Which of 14 films that contain gallium has an ionisation energy of 5.10 eV, within 0.05 eV? The ionisation energy is calculated with PBEsol in VASP, one candidate at a time. Earlier calculations provide the band gap of every candidate, listed below.

| candidate | crystal structure | film | band gap (eV) |
|---|---|---|---|
| Li2Ga2S3O(11-20) | – | 8 Å, O at the surface | 2.22 |
| GaSbP2(010) | Ima2 | 9.6 Å | 0.52 |
| AlGa4As5(100) | Imm2 | 6.0 Å | 0.18 |
| AlGaCu2O4(001) | Pnnm | 7.3 Å | 1.03 |
| Ga3As2N(11-20) | P3m1 | 3.7 Å | 2.07 |
| Ga2SbAs(11-20) | R3m | 4.2 Å | 1.18 |
| AlGaInSb2P(110) | C222_1 | 17.2 Å | 0.75 |
| Ga3AlAs4(11-20) | R3m | 10.0 Å | 0.66 |
| GaIn2As2N(100) | Imm2 | 3.8 Å | 1.49 |
| LiGaS2(10-10) | P-3m1 | 12.2 Å | 1.38 |
| Ga5As3P2(11-20) | R3m | 3.9 Å | 1.61 |
| GaIn2N3(110) | – | 11 Å, Ga at the surface | 0.39 |
| Al2Ga3As5(010) | Cm | 8.1 Å | 0.97 |
| GaAlP2(100) | Pmn2_1 | 5.8 Å | 1.10 |

Earlier results for films that contain gallium show that a larger band gap mostly goes with a higher ionisation energy. This guides the choice among the candidates. Starting with GaIn2As2N(100) gives 5.36 eV. Too high. Next is GaAlP2(100), whose band gap is smaller at 1.10 eV, giving 5.71 eV. Contrary to the rule of thumb, the value for GaAlP2(100) departs from the target. Other factors than band gap matter, and the search goes on. To bring the value down, GaIn2N3(110) with a smaller band gap (0.39 eV) is calculated next: 5.57 eV. This is too high, so a crystal with a smaller band gap comes next: AlGa4As5(100), with 0.18 eV. It gives 5.08 eV. The value falls inside the tolerance, so the search stops with this crystal.